This section searches 9 crystals that contain titanium for one with an effective electron mass of 0.77 mₑ, within 0.07 mₑ, calculating one candidate at a time with PBE in GPAW 26.7.0 with local orbitals.

For each candidate, earlier calculations provide the band gap:

```
candidate,band gap (eV)
TiSiO4 (R-3m),3.11
MgTi2GeO6 (R3),1.68
TiSiSn2O8 (Immm),1.57
TiSiCO6 (P2),3.51
TiSn3S8 (R-3m),0.51
HfTiS4 (Pc),0.35
TiWO5 (Pmn2_1),0.81
TiSnPb2O6 (Amm2),1.97
TiSiO4 (F-43m),3.86
```

Among crystals that contain titanium, a larger band gap has mostly gone with a larger effective electron mass in earlier results, and the search uses this as a guide. A first calculation, for TiSn3S8, yields an effective electron mass of 0.65 mₑ. Too low. Moving to a larger band gap, the next choice is TiWO5 (0.81 eV), which yields 0.73 mₑ. That is close enough to 0.77 mₑ, so the search stops after two runs.